This section looks for an effective electron mass of 0.416 mₑ, within 0.010 mₑ, among 16 crystals of space group P3m1 that contain nitrogen. We compute the effective electron mass of each candidate separately, with LAK in VASP. Earlier calculations provide the minimum direct gap for each candidate, as listed in the table.

| candidate | minimum direct gap (eV) |
|---|---|
| ScBN2 | 2.8 |
| AlB2PN2 | 2.0 |
| ScInN2 | 2.0 |
| AlBAsN | 1.0 |
| Al2BN3 | 5.2 |
| YScAlN3 | 2.2 |
| GaAlN2 | 3.6 |
| YScGaN3 | 2.4 |
| GaBPN | 1.0 |
| Sc2BN3 | 2.2 |
| InBN2 | 1.3 |
| MgGeN2 | 0.8 |
| In3BN4 | 0.5 |
| ZnSiN2 | 1.4 |
| AlIn3N4 | 0.8 |
| YScInN3 | 2.6 |

Among crystals of space group P3m1 that contain nitrogen, earlier results link a larger minimum direct gap to a larger effective electron mass in most cases. This guides the search.

1. First comes YScInN3. Its result is 0.515 mₑ.
2. Too high. The next candidate should have a smaller minimum direct gap. ZnSiN2, at 1.4 eV, gives 0.273 mₑ.
3. This is too low. So a crystal with a larger minimum direct gap is next: YScAlN3, with a minimum direct gap of 2.2 eV. It gives 0.336 mₑ.
4. The value falls short of the target. A larger minimum direct gap is called for. YScGaN3 has 2.4 eV and gives 0.410 mₑ.

The crystal matches the target within the tolerance. The search ends.